At which biaxial strain in the (0001) plane does the density of SiC (P6_3mc) reach 3.272 g/cm³, within 0.007 g/cm³? This is determined by calculations with r2SCAN in VASP. No settings other than -2.4, -1.6, -0.8 and 0 % were considered in the calculations.

A first run is made at 0 %. It gives 3.225 g/cm³. The next run used -0.8 %, which gave 3.272 g/cm³. This setting was chosen on the side indicated by physics, since stretching a crystal usually lowers its density and the preceding value was too low. The deviation from the target is within the tolerance. The search was therefore closed.